The mean nearest-neighbour distance of TiMoN2 (P-6m2) as a function of the thickness of a film with (11-20) faces

In this section I look for the thickness of a film with (11-20) faces that brings the mean nearest-neighbour distance of TiMoN2 (P-6m2) to 2.0112 Å, within 0.0040 Å, with calculations done in UPET at the PET-MAD-S 1.6 level. Only the settings 4.3, 5.8, 7.2 and 8.7 Å were available for the runs.

The search begins at 8.7 Å, where the result is 2.0473 Å. Run one used an end setting and came out too high. That leaves settings on one side only. Next is 7.2 Å, which gives 2.0362 Å.

Since the last change moved the value the right way but not far enough, I went further to 5.8 Å, where the result is 2.0139 Å. This value is sufficiently close to the target, and so no further runs were needed.

Every run described in this section appears in the table below, ordered from first to last.

```
thickness (Å)  mean nearest-neighbour distance (Å)
8.7                                         2.0473
7.2                                         2.0362
5.8                                         2.0139
```